Finding the share of Ni replaced by Pd at which YAlNi (P-62m) has a given formation energy

The task is to find the share of Ni replaced by Pd at which YAlNi (P-62m) has a formation energy of -0.61 eV/atom. A deviation of 0.02 eV/atom is allowed. Each run is a calculation with r2SCAN+rVV10, done in VASP 6.6.1. A calculation is possible at 0, 33.3, 66.7 and 100 %, but at no other setting.

At 33.3 %, the first calculation gives -0.72 eV/atom. We are too low, but one run cannot show the way. The next run is at 100 %. It gives -0.91 eV/atom. The value moved away from the target. We therefore try 0 % instead. It gives -0.61 eV/atom. This value is close enough to the target of -0.61 eV/atom. The search stops here.